## A crystal with a target estimated Vickers hardness among crystals that contain indium

The aim is to find which of 11 crystals that contain indium has an estimated Vickers hardness of 3.3 GPa, within 0.2 GPa. The estimated Vickers hardness is calculated for one candidate at a time, with MACE-MPA-0+D3(BJ) in MACE. The volume per atom of each candidate is known from earlier calculations. The following table lists these values.

```
candidate    structure  volume per atom (Å³)
In3SbAs2        Cmc2_1                 30.53
In4As2PN           I-4                 23.75
Ga2In2Sb3As       Pmm2                 30.12
Al4GaIn5P10         Pm                 22.92
In3SbAs2            Pm                 30.63
AlGa4InN6           Cm                 11.86
Ga3In2As5           Cm                 25.16
GaIn3P4           Amm2                 24.54
GaIn4As5           R3m                 27.62
In3AsPN             Cm                 22.44
InN           wurtzite                 15.81
```

Earlier results for crystals that contain indium show that those with a larger volume per atom mostly have a lower estimated Vickers hardness. This guides the choice of candidates.

The first candidate is Ga3In2As5. Its estimated Vickers hardness comes out as 3.9 GPa.

Since the result lies above the target, a crystal with a larger volume per atom is taken next: GaIn4As5, at 27.62 Å³, which gives 3.2 GPa.

The result meets the target of 3.3 GPa within the tolerance. This crystal is the one sought, and the search ends after two runs.